# A search over the biaxial strain in the (001) plane for a desired strain normal to the plane in Ba2ZrSnO6 (P4/mmm)

The question considered here is which biaxial strain in the (001) plane brings the strain normal to the plane of Ba2ZrSnO6 (P4/mmm) to 1.02 %, to within 0.20 %. It is answered by calculations in VASP with PBEsol. Runs were possible at -2.4, -1.2, +1.2 and +2.4 % only, and the discussion below is confined to these settings.

The search begins at -1.2 %, where the result is 0.69 %.
At -2.4 %, the calculation gives 1.44 %. This setting was selected because the preceding value was too low and because a crystal that is stretched in a plane usually gets thinner across it.
The results for the adjacent settings -2.4 % and -1.2 % bracket the target of 1.02 %, and no setting lies between them. Since neither result is within the tolerance, the search concludes without success. The best available setting is -1.2 %, which gives 0.69 %, while linear interpolation places the target at about -1.7 %.